At which biaxial strain in the (001) plane does the strain normal to the plane of Al2SbAs (P-4m2) come to -1.1 %, within 0.2 %? This is determined below with PBEsol in Quantum ESPRESSO. The settings considered here are restricted to -2, -1, +1 and +2 %.

At -2 %, a value of 2.0 % is obtained. It is known that a crystal that is stretched in a plane usually gets thinner across it. With the current value too high, the calculation was therefore repeated at +1 %, which yielded -1.0 %. This lies within the tolerance, and the search was concluded after two runs.